# Control of the shortest interatomic distance of Si (diamond) by the shear strain ε_xy

Which shear strain ε_xy gives Si (diamond) a shortest interatomic distance of 2.358 Å, within 0.001 Å? Runs with r2SCAN in the unnamed plane-wave code settle the question. Calculations are available only at the following settings: 0, +0.29, +0.57, +0.86, +1.14, +1.43, +1.71 and +2 %.

The run at +0.86 % comes first and gives 2.351 Å.

Since the value is too low and its trend unknown, a second run is made at +1.71 %. It yields 2.344 Å.

A linear estimate from the last two runs points to about +0.01 %. The closest setting available is 0 %, which gives 2.357 Å.

With this value inside the tolerance, the search is complete after three runs.